Which strain along [100] under uniaxial stress gives W2Mo2Te5S3 (Pm) a band gap of 0.792 eV, within 0.010 eV? Runs with r2SCAN in GPAW 26.7.0 are used to find it. The input structures had been relaxed with r2SCAN+D3(BJ). Runs are available only at -1.5, -0.75, 0, +0.75 and +1.5 %.

Run one is at 0 % and gives 0.734 eV.

This is too low. One run does not show which way to go, so a second run is made at -1.5 %. It gives 0.849 eV.

A straight line through the last two results meets the target near -0.76 %. The run at -0.75 % gives 0.791 eV.

This is within the tolerance of the target, so the search stops.